Which of 9 crystals of space group P-3m1 has an effective hole mass of 0.57 mₑ, within 0.05 mₑ? We calculate the effective hole mass one candidate at a time with SCAN in VASP 6.6.1.

The candidates and their band gaps, known from earlier calculations, are listed below.

| candidate | band gap (eV) |
|---|---|
| Al2GaInS6 | 1.27 |
| KAgCl2 | 3.12 |
| CsAu3Se2 | 2.16 |
| CsAu3Te2 | 2.22 |
| LaScAl2O6 | 3.94 |
| Na2PtF6 | 2.95 |
| Nb2Pb4O9 | 2.60 |
| KAgI2 | 2.76 |
| CsAu3S2 | 2.32 |

Previous results for crystals of space group P-3m1 suggest that their effective hole mass mostly rises with the band gap, being larger where the band gap is larger. This relation guided which candidates were tried.

1. We begin with KAgCl2, which gives 1.58 mₑ.
2. This is too high, so a crystal with a smaller band gap comes next: CsAu3S2, whose band gap is 2.32 eV. It gives 0.57 mₑ.

This crystal therefore meets the target of 0.57 mₑ, which completes the search after two runs.